In this section, the biaxial strain in the (100) plane was sought at which the volume per atom of Si5GeN8 (Pm) reached 10.317 Å³ to within 0.010 Å³. The runs were made with LDA in VASP. Calculations could be performed at -2.25, -1.5, -0.75 and 0 %, and at these settings alone.

The first run, at 0 %, gave 10.613 Å³.

So far the result had been too high. It is known that stretching a crystal usually gives it more volume. The search therefore moved to −0.75 %, and this gave 10.514 Å³.

A straight line through the last two runs reached the target at about −2.24 %. The nearest available setting was −2.25 %, which gave 10.315 Å³.

This result met the target of 10.317 Å³ within the tolerance, which ended the search after three runs.